### Finding the biaxial strain in the (100) plane that gives Mg2ZnO3 (I4/mmm) a chosen volume per atom

We want the volume per atom of Mg2ZnO3 (I4/mmm) to come to 9.483 Å³, give or take 0.010 Å³, by changing the biaxial strain in the (100) plane. Each run is a calculation with LDA in CP2K. Only the following settings are available for runs: -1, -0.5, 0, +0.5 and +1 %.

At 0 %, the starting point, the result is 9.342 Å³. Our current result is too low. We know that stretching a crystal usually gives it more volume, and this tells us to move to +0.5 %. There the value is 9.409 Å³. From a straight line through the last two points we estimate +1.05 %. The closest setting available is +1 %, giving 9.477 Å³. The value falls within the tolerance, so no further runs are needed. In all, the search took three runs.